**Selecting one of the crystals that contain tantalum by its bulk modulus**

Calculations with SevenNet-0 in SevenNet search 10 crystals that contain tantalum for a bulk modulus of 110.7 GPa, within 6.0 GPa. One candidate is calculated at a time. The following table shows the formation energy for each candidate, taken from earlier calculations.

| candidate | structure | formation energy (eV/atom) |
|---|---|---|
| BaNaTa2O6 | P4/mmm | -2.8009 |
| Ba2ScTaO6 | Amm2 | -3.1842 |
| TaW2MoC4 | Pmm2 | -0.1380 |
| TaCo3Ru3Mo | P-4m2 | -0.0742 |
| Ta3Co3SiGe2 | P-6 | -0.4677 |
| Na3LiTa4O12 | R32 | -2.6856 |
| TaNbP2 | Pmm2 | -0.9248 |
| Ta2WSi6 | C222 | -0.4521 |
| TaAlCo2 | P4/mmm | -0.4120 |
| TaW2Mo | P4/mmm | -0.1721 |

For crystals that contain tantalum, earlier results link a higher formation energy with a higher bulk modulus in most cases. The choice of the next candidate followed this rule. The first calculation, for TaNbP2, gives 193.1 GPa. This is too high. A crystal with a lower formation energy is next. This is Na3LiTa4O12, with a formation energy of -2.6856 eV/atom. It gives 130.3 GPa. This lies above the target. A lower formation energy is needed. Ba2ScTaO6 has -3.1842 eV/atom and gives 114.9 GPa. This is the crystal that was looked for. No further crystals were checked.